Among 11 crystals that contain lead, one with a formation energy of −0.421 eV/atom within 0.100 eV/atom is searched for. Each candidate is calculated in turn with MACE-MPA-0 using MACE 0.3.16. From previous calculations, the volume per atom is available for each candidate. These values are given below.

```
candidate           volume per atom (Å³)
Sc2SnPbO6 (R32)                   13.545
CdPbSe2 (P3m1)                    35.033
LuNbPb2O6 (Fm-3m)                 14.595
FeCoCuPb (F-43m)                  14.695
RuSnPb2O6 (P4/mmm)                13.448
CaTiSnPbO6 (F-43m)                12.920
LiLaHf3PbO9 (P3m1)                14.255
SrCu4PbO4 (I-4m2)                 15.357
Pb8Se5S3 (Pm)                     29.233
CaHf2PbO6 (R3m)                   14.403
Ti5NiSiPbB (Pm)                   15.218
```

For crystals that contain lead, earlier calculations indicate that the formation energy is mostly higher where the volume per atom is larger. Candidates are selected with this in mind.

The first candidate is RuSnPb2O6, with a formation energy of −1.263 eV/atom.

This is too low, so a crystal with a larger volume per atom is taken next: SrCu4PbO4, with 15.357 Å³. It gives −1.122 eV/atom.

The result is too low. Pb8Se5S3, whose volume per atom is larger at 29.233 Å³, follows and gives −0.561 eV/atom.

A straight line through the last two results puts the target at a volume per atom of about 32.696 Å³. CdPbSe2 comes nearest among those left (35.033 Å³) and gives −0.497 eV/atom.

The search among the crystals ends here, since this one fulfils the condition.